We look for a crystal with a mean nearest-neighbour distance of 2.36 Å, within 0.03 Å. There are 13 crystals of space group P6/mmm to choose from. Each candidate is calculated on its own, with r2SCAN in VASP. The table below lists the known mean atomic mass of each candidate.

```
candidate  mean atomic mass (u)
ZrRu6Si6                     67
InBi2                       178
YNi4B                        56
MgCo6Sn6                     84
NbP2                         52
MgCo6Ge6                     63
WS3                          70
MoB2                         39
CaPt5                       169
MgCo6Si6                     42
NaAlAg3                      75
NbC2                         39
YSc3B8                       26
```

For crystals of space group P6/mmm, earlier results show that a higher mean atomic mass mostly goes with a larger mean nearest-neighbour distance. We use this to pick the next candidate.

1. The first candidate is CaPt5. The calculation gives 2.75 Å.
2. This is too high. So we pick a crystal with a lower mean atomic mass: MgCo6Sn6, with 84 u. It gives 2.62 Å.
3. The result is too high, so we go to a lower mean atomic mass. The next candidate is NbP2 (mean atomic mass 52 u). We get 2.53 Å.
4. The result is too high. Next comes a crystal with a lower mean atomic mass. We take MoB2 (39 u) and get 1.96 Å.
5. A linear estimate from the last two results gives a mean atomic mass of about 48 u. Among the crystals left, MgCo6Si6 is nearest, at 42 u. It gives 2.34 Å.

This value is close enough to 2.36 Å. We have found our crystal.